### Search among crystals that contain potassium for a prescribed band gap

Calculations with GLLB-SC in GPAW were performed for one candidate at a time, to identify which of 12 crystals that contain potassium has a band gap of 6.31 eV within 0.30 eV. Structural relaxation was carried out beforehand with PBEsol.

The candidates and their known values of mean atomic mass are given in the table below.

\begin{tabular}{lrr}
\hline
candidate & structure & mean atomic mass (u) \\
\hline
KLiS & P4/nmm & 26 \\
K3IO & Pm-3m & 52 \\
KSrCO3F & P-6m2 & 29 \\
KAlSiO4 & P31c & 23 \\
KNaSe & Pnma & 47 \\
K2Se3 & Cmc2\_1 & 63 \\
KNbO3 & R-3 & 36 \\
KHS & P2\_1/m & 24 \\
K2AuAs & Cmcm & 88 \\
KNaTa2O6 & Amm2 & 52 \\
K3Sb & P6\_3/mmc & 60 \\
K2S3 & Cmc2\_1 & 35 \\
\hline
\end{tabular}

The choice of candidates relied on earlier results for crystals that contain potassium, in which the band gap is mostly smaller where the mean atomic mass is higher.

First, K2Se3 was calculated. The result is 1.49 eV.

The value lies below the target. KHS, whose mean atomic mass is lower at 24 u, was calculated next and gives 6.68 eV.

A straight line through the last two results puts the target at a mean atomic mass of about 27 u. Of the remaining candidates, KLiS (26 u) comes nearest and gives 6.45 eV.

This crystal meets the criterion, and the search stops here.